**The ionisation energy as a criterion for choosing among films with (11-20) faces**

Which of 10 films with (11-20) faces has an ionisation energy of 5.570 eV, within 0.090 eV? The ionisation energy is calculated for one candidate at a time with PW91 in Quantum ESPRESSO 7.5. Before these calculations, the structures were relaxed with PBEsol.

The table below lists the band gap of each candidate, as known from earlier calculations.

| candidate | crystal structure | film | band gap (eV) |
|---|---|---|---|
| LaAlO3(11-20) | R-3c | 10.7 Å | 3.8 |
| CaZn2SbAs(11-20) | P3m1 | 8.5 Å | 0.8 |
| GaAlN2(11-20) | – | 8 Å, Al at the surface | 2.2 |
| Y2Al3Ga5N10(11-20) | – | 8 Å, Y at the surface | 1.7 |
| BeO(11-20) | wurtzite | 8.1 Å | 6.0 |
| Sc2Al3Ga5N10(11-20) | – | 8 Å, Sc at the surface | 2.1 |
| Pb2SeS(11-20) | R-3m | 8.5 Å | 1.2 |
| InN(11-20) | wurtzite | 7.1 Å | 0.6 |
| BiP(11-20) | R3m | 10.2 Å | 0.3 |
| MgZn2S3(11-20) | P3m1 | 7.7 Å | 2.7 |

In earlier results for films with (11-20) faces, the band gap and the ionisation energy mostly rise together, so a larger band gap points to a higher ionisation energy. This rule informs the choice.

1. The search starts with MgZn2S3(11-20). The result is 6.176 eV.
2. Since the value is too high, the next candidate should have a smaller band gap. For Y2Al3Ga5N10(11-20) (1.7 eV), the result is 3.736 eV.
3. A straight line through the last two results puts the target at a band gap of about 2.5 eV. Among the remaining candidates, GaAlN2(11-20) comes nearest with 2.2 eV, and it gives 5.745 eV.
4. Through the two latest results we draw a straight line, which meets the target near a band gap of 2.2 eV. We take Sc2Al3Ga5N10(11-20), with 2.1 eV, and obtain 4.473 eV.

After four runs, the search has not found the wanted crystal. The results and the guiding rule place its band gap between 2.1 eV and 2.2 eV, with 5.570 eV as the aim. No untried candidate falls in this interval. The nearest value came from GaAlN2(11-20), with 5.745 eV.